Using PBEsol in VASP, we look for the biaxial strain in the (110) plane at which NiPtSi (half-Heusler) has an in-plane stress of -3.5 GPa, give or take 0.7 GPa. The available settings are -3, -1.5, +1.5 and +3 %. Calculations at any other setting cannot be requested.

Our first setting is +3 %. The result is 5.0 GPa. So far the result is too high, and more stretching needs more tensile stress. The search therefore moves to +1.5 %, on the side that corrects this, and obtains 3.2 GPa.

Drawing a straight line through the last two results, we expect the target near -4.1 %. We run the closest available setting, -3 %, and get -9.2 GPa. A straight line through the last two runs reaches the target at about -0.9 %. The nearest setting available is -1.5 %, which gives -3.9 GPa. Since this is close enough to -3.5 GPa, within the tolerance, no further runs are needed. The search took four runs in total.

For reference, all of the runs are collected here in the order they were carried out.

| strain (%) | in-plane stress (GPa) |
|---|---|
| 3 | 5.0 |
| 1.5 | 3.2 |
| -3 | -9.2 |
| -1.5 | -3.9 |